Adjustment of the band gap of Mg3CdTe4 (P-43m) by shear strain between [001] and [110]

The aim is to determine the shear strain between [001] and [110] for which Mg3CdTe4 (P-43m) attains a band gap of 1.56 eV, within a tolerance of 0.01 eV. The calculations are carried out in GPAW with PBEsol. The structural parameters on which these values rest were obtained in an earlier relaxation with PBE. Calculations are available only at the following settings: 0, +1.12, +2.25 and +3.38 %.

Starting at 0 %, the value obtained is 1.62 eV. At the extreme setting used first, the value was too high. This leaves only the settings on one side to be tried. The run at +2.25 % gives 1.55 eV. The deviation from the target is within the tolerance, and the search stops here. An interpolation between the calculated points places the exact value of 1.56 eV at roughly +1.93 %.